Selection of a crystal with a chosen band gap from crystals that contain selenium

The goal is a crystal with a band gap of 0.626 eV, within 0.080 eV, from among 11 crystals that contain selenium. Each candidate is computed separately using PBEsol in GPAW 26.7.0. Earlier calculations give the formation energy for every candidate. The values are as follows.

```
candidate    structure  formation energy (eV/atom)
Na2Li2SeS          R3m                     -1.1135
K4TeSe            R-3m                     -1.0355
LiAsSe2             Cc                     -0.5604
CaGeSe3            R3c                     -0.7772
Zn6TeSe3S2          Pm                     -0.6496
Cd3TeSeS          Imm2                     -0.5065
Sn4Pb2Se3S3       P2/m                     -0.4672
Al2SeO2         I4/mmm                     -1.8665
Ga2Ag2SeS3          P1                     -0.3543
ZnWSe4            Pnc2                     -0.1972
GaTlSeS           Fmmm                     -0.5643
```

Earlier results for crystals that contain selenium show that those with a higher formation energy mostly have a smaller band gap. This guides the choice.

1. The calculation for K4TeSe, the first candidate, yields 2.023 eV.
2. The result exceeds the target. The next candidate should have a higher formation energy, and Ga2Ag2SeS3, at -0.3543 eV/atom, is chosen. It yields 0.000 eV.
3. Joining the last two results by a straight line gives a formation energy of about -0.5651 eV/atom for the target. GaTlSeS, whose formation energy is -0.5643 eV/atom, is the nearest remaining choice and gives 0.300 eV.
4. A linear estimate places the target at a formation energy of about -0.7925 eV/atom. Among those not yet calculated, CaGeSe3 comes closest with -0.7772 eV/atom. It yields 0.958 eV.
5. A straight line through the last two results puts the target at a formation energy of about -0.6698 eV/atom. Of the remaining candidates, Zn6TeSe3S2 is nearest, with -0.6496 eV/atom. It gives 0.754 eV.

The search ends without a match. From the results so far and the rule guiding the search, the wanted crystal should have a formation energy between -0.6496 eV/atom and -0.5643 eV/atom. None of the untried candidates falls in that interval. The closest result was that of Zn6TeSe3S2, at 0.754 eV.